### Screening crystals of three elements for a target effective electron mass

Task: find which of 12 crystals of three elements has an effective electron mass of 0.17 mₑ, within 0.04 mₑ. The effective electron mass is calculated for one candidate at a time with revPBE in SIESTA. The structures were relaxed beforehand with PBEsol. The following minimum direct gaps come from earlier calculations on the candidates.

| candidate | structure | minimum direct gap (eV) |
|---|---|---|
| TaSbO4 | Cmmm | 1.0 |
| MgTa2O6 | P4_2/mnm | 2.9 |
| Sc2AlN3 | Cm | 2.3 |
| Hf3Si3N8 | R3 | 2.8 |
| Ge2SnN4 | R3m | 1.1 |
| Al3BiO6 | R3 | 2.8 |
| RbCaI3 | Pnma | 3.7 |
| GaInP2 | R3m | 0.9 |
| VGaC2 | P6_3mc | 0.8 |
| Zr3Si3N8 | R3 | 2.5 |
| BaTiO3 | R3m | 2.6 |
| AlIn2N3 | P-3m1 | 1.3 |

Within crystals of three elements, candidates with a larger minimum direct gap have mostly shown a larger effective electron mass in earlier results, which directs the selection.

The first candidate is GaInP2, with an effective electron mass of 0.10 mₑ. The result lies below the target, so the search moves to a larger minimum direct gap. Ge2SnN4, at 1.1 eV, gives 0.15 mₑ. The search stops here, since this crystal matches 0.17 mₑ.